# The formation energy across crystals that contain zirconium and a match to the target

The question was which of these 12 crystals that contain zirconium reaches a formation energy of -1.0726 eV/atom, give or take 0.0600 eV/atom. I worked through them one by one with PET-OMat-S in UPET.

I already had the mean nearest-neighbour distance of every candidate from previous calculations, listed below.

```
candidate            mean nearest-neighbour distance (Å)
ZrTi7Si8 (Amm2)                                    2.606
ZrHf6TiN8 (Fm-3m)                                  2.238
Zr4Nb2C3N3 (Pm)                                    2.263
ZrTi3Co4Sb4 (P-43m)                                2.564
Zr3Hf2Al (R32)                                     3.030
ZrV2IrSi4 (Pm)                                     2.487
ZrGa8 (I4/mmm)                                     2.889
ZrV4N5 (R-3m)                                      2.087
Zr3C2N (P6_3/mcm)                                  2.325
Zr4VN5 (R-3m)                                      2.241
ZrWC2 (R-3m)                                       2.237
ZrTe (Pnma)                                        2.888
```

From what we already know about crystals that contain zirconium, a higher formation energy usually comes with a larger mean nearest-neighbour distance. That guided the next pick.

I started with Zr4VN5, whose formation energy came out at -1.6267 eV/atom. That was too low. I tried ZrTi3Co4Sb4 next, with a mean nearest-neighbour distance of 2.564 Å, which is larger, and found -0.6707 eV/atom. A linear estimate from the two latest results gives a mean nearest-neighbour distance near 2.428 Å. I picked ZrV2IrSi4, whose mean nearest-neighbour distance of 2.487 Å is closest, and found -0.4471 eV/atom. With ZrV2IrSi4 I ended up further from the target, which the rule of thumb didn't predict. Other factors besides mean nearest-neighbour distance must matter. I kept going. A value that is too high calls for a smaller mean nearest-neighbour distance, so Zr4Nb2C3N3, whose mean nearest-neighbour distance is 2.263 Å, is calculated next, giving -1.2530 eV/atom. Joining the last two results with a straight line, I expected the target at a mean nearest-neighbour distance of roughly 2.313 Å. So I took Zr3C2N (2.325 Å) and got -1.1067 eV/atom. So this is the crystal I was looking for, and I stopped after five runs.